The task is to find the biaxial strain in its plane at which CrMoO6 (single layer) has an effective hole mass of 1.224 mₑ, to within 0.009 mₑ. The answer is sought through PBEsol calculations in Quantum ESPRESSO. Calculations are available at the following settings only: -1, -0.5, 0, +0.5 and +1 %.

At 0 %, the starting point, the result is 1.171 mₑ. The result lies below the target. To learn which way to go, a second calculation is made at -1 %, giving 1.088 mₑ.

Drawing a straight line through the two latest results gives roughly +0.64 %. The run is made at +0.5 %, the nearest available, and returns 1.222 mₑ. The result meets the target within the tolerance, and the search stops here, after three runs.

The runs described above are listed below in the order in which they were carried out.

```
strain (%)  hole mass (mₑ)
0                    1.171
-1                   1.088
0.5                  1.222
```